# A prescribed minimum direct gap for TaSbO5 (Pm) and the biaxial strain in the (100) plane required to reach it

For TaSbO5 (Pm), the biaxial strain in the (100) plane is sought at which the minimum direct gap amounts to 3.795 eV, with a tolerance of 0.040 eV. Calculations with HSE06@PBE in GPAW serve to find it. All calculations were performed on structures that had been relaxed with LDA beforehand. The settings open to calculation are restricted to -1.6, -0.8, 0, +0.8 and +1.6 %.

The first run, at −0.8 %, gives 4.217 eV. This exceeds the target, but one run alone does not reveal how the value responds to the setting. A second run at −1.6 % gives 4.396 eV. From a straight line through the two most recent results, the target is expected at about +1.09 %. At +0.8 %, the closest setting available, 3.779 eV is obtained. The target of 3.795 eV is reached at +0.8 %, where 3.779 eV is found, and the search is concluded after three runs.